At which biaxial strain in the (100) plane does CuAu2Sn3 (C2/m) have a density of 10.700 g/cm³? A deviation of up to 0.020 g/cm³ is accepted. The search uses PET-MAD-S 1.6 calculations run in UPET 0.3.1. No runs can be made at settings other than -3.6, -2.4, -1.2 and 0 %.

The first run is made at 0 %. It gives 10.467 g/cm³. Status: the value is too low. Known relation: stretching a crystal usually lowers its density. Next setting: -2.4 %. Result: 10.711 g/cm³. With 10.711 g/cm³, the run at -2.4 % matches the target of 10.700 g/cm³. No further runs are needed.